Finding a crystal with a set minimum optical phonon frequency among crystals that contain germanium

The question is which of 15 crystals that contain germanium reaches a minimum optical phonon frequency of 49.99 cm⁻¹, within 5.00 cm⁻¹. We answer it by calculating one candidate after the other with SevenNet-l3i5 in SevenNet. Earlier calculations give the following values of bulk modulus for the candidates.

```
candidate    structure  bulk modulus (GPa)
HgGeSnO            R3m                  43
Cr2GeO4         spinel                 200
Si8Ge3Sn          P3m1                  74
GePb2C           P-4m2                  46
ZrGe3Sn4          P3m1                  55
SiGeSn2           P3m1                  54
Ni3PdSi2Ge2         Pm                 144
MnGeO4            Cmmm                 229
Y2SiGeO7            Cm                 129
Si3Ge3N8            R3                 212
TaSi3Ge2C2          Pm                 123
Ge3Pb             P3m1                  50
SiGe2Sn3N8          Pm                  92
La2MgGeO6       P4/mmm                 163
NbSi4Ge6Sn        C222                  66
```

For crystals that contain germanium, earlier results suggest that bulk modulus and minimum optical phonon frequency mostly rise together. A candidate with a higher bulk modulus is therefore likely to have a higher minimum optical phonon frequency, and we choose accordingly.

We begin with HgGeSnO, for which the calculation gives 20.87 cm⁻¹. This is too low, so we turn to a crystal with a higher bulk modulus: SiGe2Sn3N8, whose bulk modulus is 92 GPa. It gives 64.80 cm⁻¹. A linear estimate from the last two results points to a bulk modulus of about 75 GPa. Of those left, Si8Ge3Sn is nearest at 74 GPa. It gives 46.80 cm⁻¹. That is close enough to the target of 49.99 cm⁻¹, so this crystal is our answer.